Setting the transverse strain of HfPtS4 (P2/m) by adjusting the strain along [001] under uniaxial stress

This section determines the strain along [001] under uniaxial stress for which HfPtS4 (P2/m) attains a transverse strain of -0.40 %, to within 0.04 %, using PBE+D3(BJ) calculations in GPAW 26.7.0. For this question, the available settings are -1.6, -0.8, +0.8 and +1.6 %. Runs at any setting in between cannot be made.

The initial run is made at +0.8 % and gives -0.19 %.

A crystal that is stretched in one direction usually shrinks across it, as is known from physics. With the current value too high, this fixes the side on which the next setting lies, and +1.6 % was therefore run. Its result was -0.38 %. With this result the target of -0.40 % is met within the tolerance, and the search ends.